Using UPET with PET-MAD-S 1.6, we calculate the Young's modulus of 12 crystals that contain nitrogen one at a time until one comes within 7.00 GPa of 274.47 GPa. The formation energy of every candidate is already known from earlier calculations. The table below collects these values.

| candidate | formation energy (eV/atom) |
|---|---|
| Zr2TiN (P6_3/mmc) | -0.922 |
| YAlIn2N4 (I-42m) | -0.832 |
| AlGa4BN6 (P3m1) | -0.755 |
| Li2Pt3SN8 (R-3m) | 0.659 |
| YGaN2 (Cm) | -1.096 |
| Ti5SiN8 (R-3m) | -1.467 |
| Ti2NbVN4 (Cmmm) | -1.575 |
| ScAl2GaN4 (P3m1) | -1.413 |
| YSc2In2N5 (R3m) | -1.249 |
| Ca3MgC4N8 (R-3m) | -0.990 |
| ZnSiN2 (R-3m) | -0.503 |
| Zr2TiNbN4 (Cmmm) | -1.722 |

Among crystals that contain nitrogen, earlier results indicate that the formation energy and the Young's modulus tend to move in opposite directions. This is used to guide the choice.

The search opens with Zr2TiN, and its Young's modulus is 176.16 GPa. Too low, so a lower formation energy is called for. The next choice is Zr2TiNbN4, at -1.722 eV/atom, and it yields 315.74 GPa. A linear estimate from the last two results points to a formation energy near -1.485 eV/atom. The nearest remaining candidate is Ti5SiN8, at -1.467 eV/atom, which yields 274.75 GPa. This crystal fits the target of 274.47 GPa, which ends the search.